At what biaxial strain in the (010) plane does the mean nearest-neighbour distance of TaNbAsP (Cm) come to 2.5389 Å, to within 0.0010 Å? I looked for it with PBE, run in VASP 6.6.1. The settings available to me are -2.25, -1.5, -0.75 and 0 %, and nothing in between.

Starting at 0 %, I got 2.5608 Å. Right now the value is too high. Since stretching a crystal usually moves its atoms apart, I moved to -0.75 %. The value there is 2.5533 Å. A linear estimate through the last two runs points to about -2.19 %. -2.25 % is the nearest setting available, and it gives 2.5389 Å. That is within the tolerance, so the search stops here.